## Search over share of Pb replaced by Hg for a target maximum zone-centre vibration frequency in PbF2 (fluorite)

At which share of Pb replaced by Hg does the maximum zone-centre vibration frequency of PbF2 (fluorite) come to 329.22 cm⁻¹, within 0.90 cm⁻¹? We answer this with PBEsol runs in Quantum ESPRESSO. The setup allows runs at 0, 25, 75 and 100 % and at no other settings.

Starting point 75 %. Result: 347.82 cm⁻¹. The result lies above the target. To find out which way to go, we run at 0 % and get 326.32 cm⁻¹. Since the results at 0 % and 75 % bracket the target, we try 25 %, which lies in between, and get 330.90 cm⁻¹. Neither 0 % nor 25 % gives a result within the tolerance of the target value, although 329.22 cm⁻¹ lies between them and the two settings are neighbours. 25 % is closer, at 330.90 cm⁻¹. Drawing a straight line between the two results, the target falls at about 16 %.